Target: a mean nearest-neighbour distance of 2.4761 Å (within 0.0005 Å) for Mo2Se3S (single layer). The strain along the line at right angles to a shortest lattice vector under uniaxial stress is varied and each setting is calculated with PBE+rVV10L in VASP. Calculations are available only at -1, 0, +1 and +2 %.

Starting at +1 %, the run gives 2.4746 Å. The last result is too low. As stretching a crystal usually moves its atoms apart, the next candidate is +2 %, whose run gives 2.4760 Å. The result lies within the tolerance, and the search stops here.